At which share of K replaced by Rb does the mean nearest-neighbour distance of K3AuO (Pm-3m) reach 2.9633 Å, within 0.0080 Å? Calculations with PBEsol in Quantum ESPRESSO 7.5 answer this. Runs can be made at 0, 33.3, 66.7 and 100 % only.

The search starts at 66.7 %. This gives 2.8813 Å. The value is too low. With only one run, the direction is unclear. A run at 100 % gives 2.9608 Å. This is within the tolerance, and the search ended.